There are 11 crystals of space group P-4m2 to choose from. We want one whose elastic constant C13 is 54.40 GPa, to within 2.00 GPa. The elastic constant C13 is calculated for each candidate in turn, with CP2K at the PBEsol level.

Earlier calculations cover the volume per atom of each candidate. The values are collected in this table.

| candidate | volume per atom (Å³) |
|---|---|
| HfAlTlP2 | 24.891 |
| SiGe3 | 22.785 |
| SiSn3 | 32.273 |
| Al2SbAs | 26.679 |
| Si7Sn | 21.956 |
| Si3Sn | 23.825 |
| HfGeO4 | 10.456 |
| SiC3 | 8.015 |
| Si3Ge | 21.047 |
| Cd2SeO | 21.314 |
| SiPb3 | 37.017 |

The choice is guided by earlier results for crystals of space group P-4m2. They show that a larger volume per atom mostly comes with a lower elastic constant C13.

For HfAlTlP2, the first candidate, we get 17.73 GPa. The value falls short. HfGeO4 has a smaller volume per atom, namely 10.456 Å³. We calculate it and get 88.70 GPa. Too high. We move to a larger volume per atom and try Si3Ge (21.047 Å³). The result is 53.94 GPa. The result is close enough to the target. So this crystal is the one we wanted.